The question to be answered is which of 14 crystals that contain tantalum has a density of 17.9 g/cm³, within 0.4 g/cm³. The density is calculated for one candidate at a time with r2SCAN in the unnamed code. The search is guided by the mean atomic mass, which is known for each candidate and given in the table below.

<table>
<tr><th>candidate</th><th>mean atomic mass (u)</th></tr>
<tr><td>TaW (P4/nmm)</td><td>182</td></tr>
<tr><td>LaTaSi2O8 (I-4m2)</td><td>42</td></tr>
<tr><td>TaWSiC (P3m1)</td><td>101</td></tr>
<tr><td>K2TaNbO6 (P4/mmm)</td><td>45</td></tr>
<tr><td>Ta2SiGe (Pmm2)</td><td>116</td></tr>
<tr><td>Ti3TaMn4 (C2/m)</td><td>68</td></tr>
<tr><td>Ta2MoN3 (P-6m2)</td><td>83</td></tr>
<tr><td>Hf2TaC3 (I4/mmm)</td><td>96</td></tr>
<tr><td>Ta2C (CdI2 type)</td><td>125</td></tr>
<tr><td>TaN (WC type)</td><td>97</td></tr>
<tr><td>Ta3Ni4 (R-3)</td><td>111</td></tr>
<tr><td>TaNbMoC2 (R3m)</td><td>79</td></tr>
<tr><td>Na2Ta2S3O3 (R3)</td><td>55</td></tr>
<tr><td>HfTaNb2N4 (P-6m2)</td><td>75</td></tr>
</table>

Earlier results for crystals that contain tantalum show a tendency for a higher mean atomic mass to go with a higher density, and this tendency guides the search.

A first calculation is made for Na2Ta2S3O3, giving 5.6 g/cm³. This is too low, so a crystal with a higher mean atomic mass is taken next: TaW, whose mean atomic mass is 182 u. It gives 18.0 g/cm³. The crystal sought has thus been found, after two runs.